Searching crystals that contain tantalum for a chosen density

Which of 10 crystals that contain tantalum has a density of 9.47 g/cm³, within 0.30 g/cm³? We answer this by calculating the density with MS-PBEl in VASP, one candidate after the other.

To guide the choice, here is the mean atomic mass of every candidate, known before the search.

```
candidate     structure  mean atomic mass (u)
Hf6Ta2Si2GeC         C2                 131.1
TiTaAl6          P4/mmm                  48.8
TaNi2Si2         I4/mmm                  70.9
Ti2TaSi2         P4/mbm                  66.6
TaB           rock salt                  95.9
TaMo5            P4/mmm                 110.1
Ta2NbCN2             Pm                  82.5
Ta2WB6             R-3m                  67.8
Ta2Si3Ge           Amm2                  86.5
TaNbSi2C4          P3m1                  47.3
```

In earlier results for crystals that contain tantalum, the density has mostly been higher where the mean atomic mass is higher, so the mean atomic mass serves as a guide for picking candidates. The first candidate is TaMo5, and its density comes out as 11.50 g/cm³. The result is above the target. We move to a crystal with a lower mean atomic mass, TaB at 95.9 u, and obtain 13.29 g/cm³. With TaB, the value moved away from the target instead of toward it. The mean atomic mass alone does not decide the outcome, and we continue. Since the value is too high, we pick Ti2TaSi2, whose mean atomic mass is lower at 66.6 u. The calculation gives 7.23 g/cm³. The linear estimate from the last two results is a mean atomic mass of about 77.4 u. We take Ta2NbCN2, the nearest candidate left with 82.5 u, and obtain 11.74 g/cm³. From a straight line through the last two points, the target should lie near a mean atomic mass of 74.5 u. Among the remaining candidates, TaNi2Si2 (70.9 u) is closest, and it yields 9.30 g/cm³. Since this matches 9.47 g/cm³ within the tolerance, the search ends with this crystal.